ZrHf3O8 (P-4m2): finding the biaxial strain in the (100) plane for a given volume per atom

We seek the biaxial strain in the (100) plane at which ZrHf3O8 (P-4m2) has a volume per atom of 10.771 Å³ (tolerance 0.030 Å³). The volume per atom is calculated with r2SCAN, using VASP. Calculations can only be run at the following settings: -2, -1, 0, +1 and +2 %.

A first calculation at 0 % yields 11.027 Å³.
So far the result is too high, and stretching a crystal usually gives it more volume. This points to -1 %, where we obtain 10.892 Å³.
A straight line through the two latest results meets the target near -1.9 %, so the next run is at -2 %: 10.759 Å³.
This is within the tolerance of the target, so the search ends here.